The task was to find, among 15 crystals that contain oxygen, one whose longitudinal speed of sound was 5.92 km/s within 0.10 km/s. Candidates were calculated one at a time with MACE-MPA-0 in MACE. From earlier calculations, the candidates had the following values of volume per atom:

```
candidate    structure  volume per atom (Å³)
Gd4BiSbO4       P4/mmm                  20.8
AlCuSn2O6           R3                  11.3
Ir3SiO8           Immm                  10.4
TaNbO4          Pmn2_1                  12.2
KHf2AlO6         Fm-3m                  14.1
Sr3SiO            Imma                  25.6
Ba2TiTaO6        Fm-3m                  13.8
Hf2BO             R-3m                  13.2
TiSiSn2O8          P-1                  10.8
LaAl2Ga5O12         R3                  10.4
TaPb2BiO6          R-3                  15.6
Zn4CuO5            R3m                  12.3
LuNbO4            P2_1                  12.0
BaSr5O6          P-62m                  18.2
Hf2InTlO6         Amm2                  20.6
```

In earlier results for crystals that contain oxygen, the longitudinal speed of sound was mostly lower when the volume per atom was larger. The candidates were chosen with this in mind. First, Gd4BiSbO4 was calculated and gave 3.78 km/s. Too low: the next choice was Hf2BO, whose volume per atom was smaller at 13.2 Å³. The result was 4.74 km/s. Since the result was too low, we chose Ir3SiO8, with a smaller volume per atom of 10.4 Å³. It gave 5.96 km/s. With this result the crystal was identified, and the search was complete.